The question addressed is which of 13 crystals that contain gallium has a band gap of 1.44 eV, within 0.07 eV. The band gap is calculated one candidate at a time with SCAN in VASP 6.6.1. All calculations were performed on structures previously relaxed with PBEsol.

The table below lists the known mean atomic mass of each candidate.

```
candidate         mean atomic mass (u)
Sc2GaAsN4 (Pm)                      36
YSc3Ga3N7 (R3m)                     38
GaInO3 (R-3)                        47
Ga2PN (P-4m2)                       46
AlGaSbN (Pmm2)                      58
Al3GaAsP3 (R3m)                     40
GaIn3Sb4 (P3m1)                    113
GaIn2P3 (Imm2)                      65
GaIn3SbN3 (Pmm2)                    72
GaCuS2 (I-42d)                      49
Al2GaInP4 (P3m1)                    45
GaAlAs2 (Pmn2_1)                    62
Ga3BSb4 (R3m)                       88
```

Among crystals that contain gallium, a higher mean atomic mass has mostly been found together with a smaller band gap in earlier results. The choice of the next candidate is guided by this.

A first calculation was made for GaIn3SbN3, giving 0.00 eV. Since the result was too low, Sc2GaAsN4 was chosen next for its lower mean atomic mass of 36 u. A value of 1.47 eV was obtained. The target of 1.44 eV is met by this crystal, so the search is ended here.